Among 16 crystals that contain bismuth, one with a minimum direct gap within 0.100 eV of 2.110 eV is sought. Calculations with PBE in CP2K 2026.2 are run for one candidate at a time.

The table below lists the formation energy of each candidate, taken from earlier calculations.

```
candidate           formation energy (eV/atom)
VBi2SbO8 (I-4)                         -1.4032
Cs2AgBiCl6 (Fm-3m)                     -1.4080
NaBiSeS (R3m)                          -0.7518
GaBiO3 (I4/mcm)                        -1.2757
RbK2BiCl6 (Fm-3m)                      -1.5586
Ba3BiN (P6_3/mmc)                      -0.8381
GaIn2BiSe6 (R3)                        -0.3985
Sr2NbBiO6 (Pmm2)                       -2.3391
KTi2BiO6 (Pmm2)                        -2.4541
LaAl2BiO6 (P-3m1)                      -2.3908
NaTi2BiO6 (R3)                         -2.4106
LaSc2BiO6 (I-42m)                      -2.7909
GaIn2BiS6 (R3)                         -0.4639
ScBiO3 (Cm)                            -2.2262
Zr2Co2BiSb (R3m)                       -0.5242
BaNaTiBiO6 (F-43m)                     -2.0017
```

The choice of candidates follows a pattern seen in earlier results for crystals that contain bismuth: a higher formation energy mostly comes with a smaller minimum direct gap.

Starting with GaIn2BiS6, the calculation gives 1.427 eV.

Too low. The search turns to Ba3BiN, whose formation energy of -0.8381 eV/atom is lower, and finds 0.598 eV.

Contrary to the rule of thumb, Ba3BiN took the value further from the target. Clearly formation energy does not decide everything, and the search continues. With the result too low, BaNaTiBiO6 follows, having a lower formation energy of -2.0017 eV/atom. It gives 0.305 eV.

This does not fit the rule of thumb: the result for BaNaTiBiO6 is further from the target, showing that formation energy alone does not settle it. The search continues. Since the value is below the target, a candidate with a lower formation energy is chosen: LaSc2BiO6, at -2.7909 eV/atom. Its result is 2.064 eV.

Here the search is complete. This is the crystal that matches 2.110 eV.